For La2TeO2 (I4/mmm), we look for the share of O replaced by S at which the lattice parameter a comes to 4.48 Å within 0.02 Å. All runs use PBEsol and are done in Quantum ESPRESSO 7.5. Runs can be done at 0, 25, 50, 75 and 100 %, but not at any setting in between or beyond.

A first calculation at 50 % yields 4.33 Å. Since the result is too low and the direction is not yet known, we make a second run at 0 %. The result is 4.08 Å. A straight line through the last two runs reaches the target at about 80 %. The nearest available setting is 75 %, which gives 4.47 Å. This result is close enough, so no further runs are needed.

Here is the full list of runs, kept in the order in which we made them.

| share replaced (%) | a (Å) |
|---|---|
| 50 | 4.33 |
| 0 | 4.08 |
| 75 | 4.47 |